We searched for the strain along [001] under uniaxial stress at which TiO2 (I4_1/amd) had a minimum direct gap of 2.45 eV, allowing a deviation of 0.01 eV. All runs used PBEsol in FLEUR MaX-R8.1. We restricted ourselves to -2.4, -1.2, 0, +1.2 and +2.4 %, because no calculations could be carried out at any other setting.

We started at 0 % and got 2.43 eV.

The value was below the target, but a single run did not show the direction to move in. We tried -2.4 % next and got 2.39 eV.

The last two runs defined a straight line, which met the target at about +1.2 %. We chose +1.2 % as the nearest setting, and it gave 2.45 eV.

This was within the tolerance, so the search stopped here.